Finding the biaxial strain in the (11-20) plane that gives SiC (P6_3mc) a set volume per atom

Goal: a volume per atom of 10.477 Å³ ± 0.020 Å³ for SiC (P6_3mc), by varying the biaxial strain in the (11-20) plane. Calculations: MEAM, LAMMPS 22 Jul 2025. The available settings are 0, +0.8, +1.6 and +2.4 %, and no others.

At 0 %: 10.353 Å³.

The value is too low. Since stretching a crystal usually gives it more volume, the next setting is +0.8 %, which gives 10.470 Å³.

The target of 10.477 Å³ is met within the tolerance, and the search stops here.